Among 12 films that contain yttrium, a crystal with an ionisation energy of 6.521 eV, within 0.100 eV, was sought by calculating the ionisation energy of one candidate after another with PBEsol in VASP.

For each candidate, the band gap had already been calculated. These values are as follows.

```
candidate	crystal structure	film	band gap (eV)
Y2Sc2InN5(110)	I4mm	9.4 Å	0.840
Y2Si3N4O3(100)	P-42_1m	7.6 Å	1.379
YSc2AlInN5(010)	Imm2	9.2 Å	0.846
YSc2N3(110)	I4/mmm	4.6 Å	0.271
YTlS2(11-20)	R-3m	7.9 Å	1.797
Y6Sc3Al3Se4O14(11-20)	–	8 Å, Se at the surface	2.518
YAlO3(11-20)	–	8 Å, O at the surface	3.987
Y4InN5(010)	Immm	7.3 Å	0.743
YWN3(001)	C2/c	5.8 Å	1.656
YCrO3(001)	Pnma	10.4 Å	0.431
YSc4AlN6(110)	–	9 Å, Al at the surface	0.205
SrYCoO4(100)	I4mm	3.7 Å	0.194
```

Earlier results for films that contain yttrium show that those with a larger band gap mostly have a higher ionisation energy, and this trend guided the choice.

The first candidate is YSc2AlInN5(010), whose ionisation energy comes out as 3.886 eV.

The value being too low, the search turns to YAlO3(11-20), which has a larger band gap (3.987 eV). Its calculated value is 6.503 eV.

Its result meets the target of 6.521 eV within the tolerance, which identifies it as the crystal sought.